# Selecting from crystals of space group Cmmm by volume per atom

Using r2SCAN in the unnamed code, candidates from 10 crystals of space group Cmmm are calculated one after another to find a volume per atom of 28.1 Å³, within 0.2 Å³. Known in advance, the mean atomic mass of the candidates is shown below.

```
candidate    mean atomic mass (u)
Al3CuRu2                       58
Hf2Sn3O10                      58
TiNbCr2O8                      31
InSbSe4                        92
V4C3                           34
CaZr2PbO6                      53
Li2CdCo6Si3                    47
V2ZnAl5                        38
WMoSi2Ge2                      80
SbPO4                          36
```

For crystals of space group Cmmm, earlier results point to a link: a higher mean atomic mass usually comes with a larger volume per atom. The search uses this as a guide.

Starting with SbPO4, the calculation gives 10.7 Å³.

With the result too low, InSbSe4 is chosen for its higher mean atomic mass of 92 u. It yields 28.0 Å³.

Here the search stops, since this crystal meets the target within the tolerance.